One at a time, 13 films with (110) faces that contain nickel are examined with PBEsol in GPAW to find a crystal whose maximum atomic spin moment comes to 2.646 μB, within 0.090 μB.

For each candidate, the density of states near the Fermi level is already known from previous calculations:

```
candidate       crystal structure                    film  DOS within 0.2 eV of the Fermi level (states/eV per atom)
Fe2Ni3Pt(110)              P4/mmm                   7.3 Å                                                      1.114
NiAu2(110)                      –  9 Å, Ni at the surface                                                      1.234
Fe3Co2Ni5(110)                  –  9 Å, Co at the surface                                                      0.995
NiPt(110)                  P4/mmm                  11.4 Å                                                      1.523
FeCoNiPt(110)                Pmm2                   8.4 Å                                                      1.028
Fe3Ni2(110)                  C2/m                   3.7 Å                                                      1.075
CoNi(110)                  P4/mmm                   8.6 Å                                                      1.290
LiNi2Ag(110)                    –  8 Å, Li at the surface                                                      1.300
VNi2SiGe2(110)                  –   8 Å, V at the surface                                                      0.604
Ni3Pd(110)                   Pmmm                   8.3 Å                                                      1.706
MnFeNi2(110)                 Pmmm                   6.0 Å                                                      1.228
CoNiPt2(110)                 Pmmm                   8.6 Å                                                      1.199
ZnFeNi2(110)                 Pmmm                   4.1 Å                                                      0.503
```

The choice of candidates is guided by a trend seen in earlier results for films with (110) faces that contain nickel, in which a higher density of states near the Fermi level is mostly accompanied by a smaller maximum atomic spin moment.

The first candidate is CoNiPt2(110), whose maximum atomic spin moment comes out as 1.971 μB.

With the value below the target, Fe3Co2Ni5(110) is chosen for its lower density of states near the Fermi level of 0.995 states/eV per atom. Its result is 2.606 μB.

This crystal fulfils the requirement, and no further candidates need to be examined.